Goal: find, among 16 crystals of space group I-4m2, a crystal whose maximum zone-centre phonon frequency without LO shift is 828 cm⁻¹ give or take 30 cm⁻¹. Method: PBE, code: unnamed code, one crystal per run. The table below lists the volume per atom of each candidate, taken from earlier calculations.

| candidate | volume per atom (Å³) |
|---|---|
| MgCd2Se2S | 27.5 |
| AlGa4P5 | 20.9 |
| RbHg2AsSe | 35.7 |
| Si4Ge5Pb | 23.9 |
| GeBiSbS4 | 24.3 |
| ZrZnAgC2 | 19.1 |
| Si9C | 18.2 |
| SnPb | 31.0 |
| RbCa2AsSe | 41.1 |
| ZrNiRuSi2 | 14.7 |
| Tl5BiSb4 | 40.0 |
| GaIn4Sb3As2 | 32.3 |
| Cd2HgSe2S | 28.7 |
| YAgSO | 18.3 |
| LuNbSiGeO8 | 11.6 |
| TiSi2C3 | 11.4 |

For crystals of space group I-4m2, earlier results show a maximum zone-centre phonon frequency without LO shift that is mostly lower where the volume per atom is larger. We let this guide which candidate to try.

For Tl5BiSb4, the first candidate, the maximum zone-centre phonon frequency without LO shift is 129 cm⁻¹. Too low. The next candidate is ZrNiRuSi2, with a smaller volume per atom of 14.7 Å³, and it gives 508 cm⁻¹. The result is below the target. We move to a smaller volume per atom and pick TiSi2C3 (11.4 Å³), which gives 809 cm⁻¹. That is close enough to 828 cm⁻¹, and this crystal is the one we were after.